We are looking among 13 films with (100) faces for one with an ionisation energy of 7.966 eV, give or take 0.100 eV. Candidates are calculated one by one with LDA in VASP 6.6.1. All structures used here come from an earlier relaxation with PBEsol. For each candidate, the band gap from earlier calculations is listed below.

| candidate | crystal structure | film | band gap (eV) |
|---|---|---|---|
| Y2TeO2(100) | I4/mmm | 3.9 Å | 1.180 |
| Zn3CdHgSe5(100) | Imm2 | 8.2 Å | 1.100 |
| AlIn2P3(100) | I-4m2 | 8.1 Å | 1.167 |
| ZnCd2SeS2(100) | I-4m2 | 6.1 Å | 1.436 |
| NbAlO4(100) | P2_1 | 14.6 Å | 2.460 |
| Al2AsP(100) | Pmn2_1 | 7.9 Å | 1.165 |
| Si2Ge(100) | C2/m | 17.5 Å, H-capped | 0.670 |
| Pb5Te2Se3(100) | C2/m | 12.7 Å | 0.878 |
| Si5Ge(100) | Imm2 | 3.9 Å, H-capped | 1.974 |
| Al3As2P(100) | I-4m2 | 4.0 Å | 1.867 |
| LaAgSO(100) | P4/nmm | 8.1 Å | 1.167 |
| GeSn2C(100) | Pmn2_1 | 3.9 Å | 0.757 |
| MgTa2O6(100) | P4_2/mnm | 9.5 Å | 3.256 |

Earlier results for films with (100) faces show that a larger band gap mostly goes with a higher ionisation energy. We use that to guide the choice.

Starting with LaAgSO(100), we get an ionisation energy of 4.302 eV. Since the value is too low, we try MgTa2O6(100), which has a larger band gap of 3.256 eV. Result: 8.387 eV. The result is above target, so a smaller band gap is called for. NbAlO4(100) has 2.460 eV and comes out at 7.796 eV. That wraps up the search. Going by the results so far and the rule we used to guide it, the crystal we want should have a band gap between 2.460 eV and 3.256 eV, but none of the untried candidates falls in that range. The closest result was NbAlO4(100)'s, at 7.796 eV.